Picking one of the crystals of space group P-42m that contain nitrogen by its lattice parameter a

Our task is to find a crystal. It should have a lattice parameter a of 4.62 Å, within 0.01 Å. The candidates are 10 crystals of space group P-42m that contain nitrogen, and we calculate them one by one with r2SCAN in the unnamed plane-wave code.

Each candidate has a known mean atomic mass. The following table lists them.

| candidate | mean atomic mass (u) |
|---|---|
| Ga5InAs2N8 | 45.33 |
| ScAlGa2N4 | 33.43 |
| Al2InBN4 | 29.45 |
| Al2Ga5InN8 | 39.34 |
| ScAl2InN4 | 33.72 |
| ScAlIn2N4 | 44.70 |
| YAl2InN4 | 39.21 |
| Al2InAsN4 | 37.47 |
| Sc2Ga5InN8 | 41.59 |
| Al2GaInN4 | 36.82 |

For crystals of space group P-42m that contain nitrogen, a higher mean atomic mass mostly goes with a larger lattice parameter a. Earlier results show this. It helps us pick the next candidate. First we calculate ScAlIn2N4. The result is 4.83 Å. The target is lower than this. We move to a crystal with a lower mean atomic mass. That is Al2GaInN4, at 36.82 u. The result is 4.56 Å. By a straight line through the last two points, the target lies near 38.57 u in mean atomic mass. YAl2InN4 (39.21 u) is nearest and gives 4.68 Å. A linear estimate from the last two results places the target near a mean atomic mass of 38.02 u. The closest remaining candidate is Al2InAsN4, at 37.47 u, giving 4.62 Å. Here we have found the crystal we were looking for. No more candidates need checking.